We look for a crystal among 11 crystals that contain mercury whose density of states near the Fermi level is 0.477 states/eV per atom, to within 0.070 states/eV per atom. Each candidate is calculated separately with MS2, using VASP 6.6.1.

For each candidate, the mean nearest-neighbour distance is known from previous calculations, as listed here.

| candidate | structure | mean nearest-neighbour distance (Å) |
|---|---|---|
| CaHg2 | P6/mmm | 3.0066 |
| KNdMgHg | F-43m | 3.4632 |
| RbNdMgHg | F-43m | 3.5459 |
| MnHg | CsCl type | 2.8457 |
| LiNdMgHg | F-43m | 3.1536 |
| HgO | rock salt | 2.4308 |
| LaHg2 | P6/mmm | 3.0502 |
| Hg2Ge | antifluorite | 2.8400 |
| Hg2Pt | P4/mmm | 2.7785 |
| ZrCu2Hg | Heusler | 2.7296 |
| Li2MgHg | Heusler | 2.8218 |

Previous results for crystals that contain mercury suggest a rule we can use here: a larger mean nearest-neighbour distance mostly comes with a higher density of states near the Fermi level. We pick candidates accordingly.

We begin with Hg2Ge. Result: 0.354 states/eV per atom.

That is too low, so a crystal with a larger mean nearest-neighbour distance is next: MnHg, with a mean nearest-neighbour distance of 2.8457 Å. It gives 0.476 states/eV per atom.

Hence this crystal is the one we set out to find, and the search ends.